Minimum optical phonon frequency of TiAl2Ag (P4/mmm) as a function of pressure

At what pressure does the minimum optical phonon frequency of TiAl2Ag (P4/mmm) reach 152.0 cm⁻¹, within 0.7 cm⁻¹? Calculations with PBE in SIESTA answer this. Only a limited set of settings is available. It consists of 0, 1.5, 3, 4.5 and 6 GPa.

First try: 6 GPa. This gives 159.7 cm⁻¹.

Because the first run sat at the end of the range and came out too high, only one side can be searched. 3 GPa is tried next. It yields 151.9 cm⁻¹.

The result matches 152.0 cm⁻¹ within the tolerance. We stop here.

Between the runs, an interpolation puts exactly 152.0 cm⁻¹ at about 3.04 GPa.